Calculations with MACE-MPA-0 in MACE 0.3.16 are used to identify, among 11 crystals of space group P4/mmm that contain oxygen, a crystal with a maximum zone-centre phonon frequency without LO shift of 757.8 cm⁻¹, within 6.0 cm⁻¹. Candidates are taken one at a time.

The candidates and their mean nearest-neighbour distances, taken from earlier calculations, are as follows.

```
candidate   mean nearest-neighbour distance (Å)
MgCuPb2O4                                2.0715
LaYIn2O6                                 2.2453
La2MgSnO6                                2.1407
Ba2ZrHfO6                                2.2814
Y2MgGeO6                                 2.0113
BaHfTi2O6                                2.0932
Ba3HfPb2O9                               2.3070
La3Al2BiO9                               2.0932
MgZrAl2O6                                1.9686
Ba3Zr2HfO9                               2.2879
La8Te3SO8                                2.6008
```

Among crystals of space group P4/mmm that contain oxygen, earlier calculations indicate that those with a larger mean nearest-neighbour distance generally have a lower maximum zone-centre phonon frequency without LO shift, and the selection was made on this basis.

The first calculation, for Ba3HfPb2O9, yields a maximum zone-centre phonon frequency without LO shift of 650.8 cm⁻¹.

Since the result is too low, MgCuPb2O4 is chosen next for its smaller mean nearest-neighbour distance of 2.0715 Å. Its calculated value is 758.0 cm⁻¹.

Its value lies within the tolerance, and it is thus the crystal sought.